For Ga2SbAs (P-4m2), which biaxial strain in the (110) plane gives a density of 5.227 g/cm³, within 0.009 g/cm³? We answer this with calculations in GPAW, using PBE. Runs are possible at -1.6, -0.8, 0, +0.8 and +1.6 % and at no other settings.

The first run, at 0 %, gives 5.184 g/cm³. So far the result is too low. Given that stretching a crystal usually lowers its density, the setting on the side indicated is -1.6 %, and it yields 5.279 g/cm³. Drawing a straight line through the last two results, we expect the target at about -0.72 %. The nearest setting we can use is -0.8 %. It gives 5.229 g/cm³. This is within the tolerance of the target, and the search is complete.